**Which share of Hf replaced by Nb brings HfTe2 (CdI2 type) to the wanted mean nearest-neighbour distance?**

At which share of Hf replaced by Nb does the mean nearest-neighbour distance of HfTe2 (CdI2 type) come to 2.8832 Å, within 0.0040 Å? We run rev-vdW-DF2 calculations in VASP 6.6.1 to find out. At present the workflow accepts just the settings 0, 33.3, 66.7 and 100 %.

We begin with a run at 66.7 %, which gives 2.8232 Å. Since the value is too low and one point gives no direction, we make a second run at 33.3 %. It yields 2.8405 Å. The last step goes the right way but not far enough, so we continue to 0 %. It gives 2.8832 Å. This falls within the tolerance, which completes the search in three runs.